Calculations with MS2 in VASP 6.6.1 are used to find the biaxial strain in the (0001) plane at which Ta2C (CdI2 type) has a mean nearest-neighbour distance of 2.1878 Å, to within 0.0020 Å. No settings other than -2, -1, 0, +1 and +2 % were considered in the runs.

The search is started at 0 %, which gives 2.1801 Å.

So far the value is too low. +1 % is tried next, since stretching a crystal usually moves its atoms apart. It gives 2.1892 Å. This is within the tolerance, and the search is ended.